We go through 12 titanium vacancies one at a time, computing the defect formation energy with r2SCAN in the unnamed code, until one lands within 0.2 eV of 8.1 eV.

The outward shifts of the neighbours of the candidates come from earlier calculations and are listed below.

```
candidate,crystal structure,defect,mean outward shift of neighbours (Å)
Ti3NbSi4,Pmmm,"Ti vacancy (next to 8 Si and 4 Ti), cell of 31 atoms",-0.04
Ti2NbWO8,Pm,"Ti vacancy (site 1 of 2), cell of 23 atoms",0.15
TiAl2,Cmmm,"Ti vacancy, cell of 35 atoms",-0.03
Ti2AlNi2P,R3m,"Ti vacancy (4-fold site), cell of 23 atoms",-0.02
TiSiC2,Cm,"Ti vacancy (site 5 of 5), cell of 39 atoms",0.38
TiPdGe,P-62m,"Ti vacancy, cell of 26 atoms",0.01
TiNbAl2Ru4,R-3m,"Ti vacancy, cell of 31 atoms",-0.03
Ti,fcc,"Ti vacancy, cell of 35 atoms",0.04
Ti4Ni3IrSi4,Pm,"Ti vacancy (next to 2 Ir, 4 Ni and 5 Si), cell of 23 atoms",-0.03
NaTi2BiO6,R3,"Ti vacancy (6-fold site), cell of 29 atoms",0.28
HfTi2WO8,Cmm2,"Ti vacancy (site 1 of 2), cell of 23 atoms",0.18
HfTi3CN3,R3m,"Ti vacancy (site 1 of 3), +4.5% biaxial strain in the (0001) plane, cell of 31 atoms",0.11
```

The choice follows a trend from earlier results: in titanium vacancies, the outward shift of the neighbours and defect formation energy mostly rise together, so a larger outward shift of the neighbours points to a higher defect formation energy.

We start with the Ti vacancy in TiPdGe and get 2.4 eV.

Too low. We pick the Ti vacancy in HfTi2WO8 with a larger outward shift of the neighbours of 0.18 Å and obtain 4.8 eV.

That is too low, so we move to a crystal with a larger outward shift of the neighbours: the Ti vacancy in NaTi2BiO6, at 0.28 Å. It gives 13.6 eV.

The search stops here after three runs. The results so far and the search rule put the wanted outward shift of the neighbours between 0.18 Å and 0.28 Å, but none of the untried candidates falls in that range. The closest result is 4.8 eV for the Ti vacancy in HfTi2WO8.